Which of 10 crystals that contain phosphorus has a mean nearest-neighbour distance of 2.1292 Å, within 0.0400 Å? To find out, we calculate the mean nearest-neighbour distance for one candidate after another with SevenNet-l3i5 in SevenNet 0.13.0.

We already have the mean atomic mass for all candidates, and it is listed here.

```
candidate       structure  mean atomic mass (u)
GaBP2                P3m1                    36
K4HgP2               R-3m                    60
NbPO4                Cmmm                    31
ZnSnAsP        I2_12_12_1                    72
Al2GaIn5Sb5P3          Pm                    87
Cu6AsPO8              P23                    38
NaZnP2HO7             P-1                    22
AlIn2Bi2P           I-4m2                   118
Al3In5P4N4             Cm                    52
BaSrCuP2           Cmc2_1                    70
```

Among crystals that contain phosphorus, a higher mean atomic mass has mostly gone together with a larger mean nearest-neighbour distance in earlier results. We use this to choose the next candidate.

Starting with Al2GaIn5Sb5P3, the mean nearest-neighbour distance is 2.5977 Å.

The target lies below this value. The next crystal should have a lower mean atomic mass, and K4HgP2, at 60 u, is chosen. Its result is 2.9433 Å.

The value for K4HgP2 moved against the expected direction, so the mean atomic mass is not all that counts here. We proceed with the remaining candidates. Because the result is too high, we choose NaZnP2HO7 next, whose mean atomic mass of 22 u is lower. Its value is 1.5613 Å.

Drawing a straight line through the two latest results suggests a mean atomic mass of roughly 38 u. The closest remaining crystal is Cu6AsPO8, at 38 u, which yields 1.8369 Å.

A linear estimate based on the last two results points to a mean atomic mass of about 55 u. Among the candidates still open, Al3In5P4N4 (52 u) is nearest, giving 2.1311 Å.

Since the result agrees with the target value, 2.1292 Å, within the tolerance, this is the crystal we wanted.